This section asks which of 9 crystals that contain fluorine reaches a bulk modulus of 74 GPa, to within 3 GPa. Candidates are calculated one by one with BLYP in SIESTA. Earlier calculations provide the mean nearest-neighbour distance of the candidates. The following table summarises them.

| candidate | structure | mean nearest-neighbour distance (Å) |
|---|---|---|
| CsRbGeF6 | F-43m | 2.172 |
| SrF2 | fluorite | 2.563 |
| CaF2 | fluorite | 2.411 |
| ScF3 | ReO3 type | 2.041 |
| Cs4HI2F | Cmmm | 3.234 |
| YF3 | ReO3 type | 2.202 |
| InF3 | ReO3 type | 2.111 |
| MgF2 | fluorite | 2.185 |
| Cs2IF | P4/mbm | 3.177 |

Within crystals that contain fluorine, earlier results show a trend. Those whose mean nearest-neighbour distance is larger mostly have a bulk modulus that is lower. This trend guides which candidate is taken next. The first candidate, ScF3, gives 93 GPa. The result is above the target. The next candidate, YF3, has a larger mean nearest-neighbour distance of 2.202 Å and gives 78 GPa. Since the result is too high, CaF2 is chosen next for its larger mean nearest-neighbour distance of 2.411 Å. It yields 73 GPa. The result meets the target of 74 GPa within the tolerance. This crystal is the one sought, and the search ends after three runs.